We seek the biaxial strain in the (001) plane at which SiGeO4 (Cmmm) has a mean nearest-neighbour distance of 1.779 Å, to within 0.002 Å, and we use LDA in the unnamed code to find it. The setting must come from the list -1.5, 0, +1.5 and +3 %, as these are the only values at which a run is possible.

A first calculation at 0 % returns 1.792 Å. The value so far is too high. Since stretching a crystal usually moves its atoms apart, the next run moves to -1.5 %, which gives 1.778 Å. The value falls within the tolerance, which concludes the search. To reach exactly 1.779 Å, interpolation between the runs suggests about -1.39 %.